For Si8GeC7 (P3m1), the density should be 3.40 g/cm³, within 0.01 g/cm³. Which pressure gives this? rev-vdW-DF2 calculations in VASP are used to find out. The choice of setting is limited to 0, 1, 2 and 4 GPa.

At 0 GPa, the first run gives 3.32 g/cm³. The value so far is too low. We know that pressure raises the density. So the next setting is 2 GPa. It gives 3.38 g/cm³. The last step went the right way, but not far enough. The next run is at 4 GPa, further on. It gives 3.44 g/cm³. The target 3.40 g/cm³ lies between the results for 2 GPa and 4 GPa. Neither result is within the tolerance. The closest is 2 GPa, with 3.38 g/cm³. A straight line between the two results reaches the target at about 2.7 GPa.

The table below lists all runs in the order in which they were made.

```
pressure (GPa)  density (g/cm³)
0                          3.32
2                          3.38
4                          3.44
```